**Search over share of C replaced by Ge for the target volume per atom of SiC (zinc blende)**

The question is which share of C replaced by Ge gives SiC (zinc blende) a volume per atom of 17.9 Å³, within 0.6 Å³. It was answered by calculations with r2SCAN in VASP. Bear in mind that we can only look at 0, 25, 50, 75 and 100 %, since those are the settings for which runs can be done here.

A first calculation at 25 % yields 12.6 Å³.
The result lies below the target. To learn which way to move, a second run was made at 75 %, and it gives 18.0 Å³.
That is close enough to the target of 17.9 Å³, and the search ends.